**Finding the biaxial strain in the (001) plane that gives Ga2O3 (C2/m) a set mean nearest-neighbour distance**

Goal: a mean nearest-neighbour distance of 1.8789 Å ± 0.0009 Å for Ga2O3 (C2/m), by varying the biaxial strain in the (001) plane. Calculations: PBEsol, Quantum ESPRESSO. The calculations can be run at -1.2, 0, +1.2 and +2.4 % and at no other setting.

The first run, at 0 %, gives 1.8683 Å.

The current value is too low. As stretching a crystal usually moves its atoms apart, +1.2 % is the setting to try next. It gives 1.8739 Å.

Drawing a straight line through the last two results gives roughly +2.3 %. The closest setting, +2.4 %, yields 1.8792 Å.

The result is close enough to 1.8789 Å, so the search is complete after three runs.